The elastic constant C11 of crystals of two elements and the search for a target value

In this section I try to find which of 13 crystals of two elements has an elastic constant C11 of 328 GPa to within 20 GPa, calculating the elastic constant C11 of one candidate after another with LDA in VASP.

Earlier calculations provide the mean nearest-neighbour distance of all the candidates, and these values are collected in the following table.

| candidate | structure | mean nearest-neighbour distance (Å) |
|---|---|---|
| MgS | wurtzite | 2.423 |
| SrCl2 | fluorite | 2.950 |
| NbZn3 | Cu3Au type | 2.717 |
| TaC | P-62m | 2.145 |
| AlRu3 | Fm-3m | 2.587 |
| MoS2 | P6_3/mmc | 2.383 |
| Ni3Pd | Cu3Au type | 2.510 |
| NbO | Pm-3m | 2.098 |
| NbV | CsCl type | 2.694 |
| RuO2 | Pa-3 | 1.959 |
| HgSn2 | fluorite | 2.989 |
| MoSn2 | P6_222 | 2.863 |
| Ni3Si | Cu3Au type | 2.428 |

Among crystals of two elements, previous results suggest that when the mean nearest-neighbour distance is larger, the elastic constant C11 is mostly lower, so this relation was used to select candidates.

1. Starting with NbO, the elastic constant C11 comes out as 623 GPa.
2. Because the last result is too high, NbV was taken next, as its mean nearest-neighbour distance of 2.694 Å is larger, and the calculation gives 286 GPa.
3. A linear estimate from the last two results places the target near a mean nearest-neighbour distance of 2.620 Å. Among the candidates left, AlRu3 is closest at 2.587 Å, and its result is 287 GPa.
4. Since the result is too low, I chose a crystal with a smaller mean nearest-neighbour distance next, namely Ni3Pd (2.510 Å), and it gives 324 GPa.

As this falls within the allowed deviation from 328 GPa, this crystal is the one that was sought, and the search stopped here.